At which biaxial strain in the (0001) plane does the volume per atom of AlIn4As2P3 (R3m) come to 26.22 Å³, within 0.04 Å³? Calculations with MACE-MPA-0 in MACE answer this. For this exercise, the available settings are limited to -2.4, -1.6, -0.8 and 0 %.

Starting at −2.4 %, the result is 25.66 Å³. So far the result is too low, and it is known that stretching a crystal usually gives it more volume. The search therefore continues with −1.6 % and obtains 25.94 Å³. From a linear estimate based on the last two runs, the target lies near −0.80 %. The closest setting we can use is −0.8 %, giving 26.22 Å³. So the answer is −0.8 %, where the value is 26.22 Å³. It took three runs to reach 26.22 Å³.